This search looked for the share of W replaced by Cr that brought the maximum gap near the Fermi level of WSeS (sheet) to 1.262 eV, with a tolerance of 0.010 eV, using GFN1-xTB in tblite 0.8.0. Runs were possible only at the following settings: 0, 8.33, 14.29 and 25 %.

At 0 %, the first run gave 2.102 eV. A value that was too high came from the first run, which had used the setting at the end of the range. The search therefore continued with 14.29 % on the only side left, and this run gave 1.232 eV.

The target lay between the results at 0 % and 14.29 %, so the next run was made at 8.33 %, between the two. It gave 1.261 eV. This was within the tolerance of the target, and the search ended after three runs.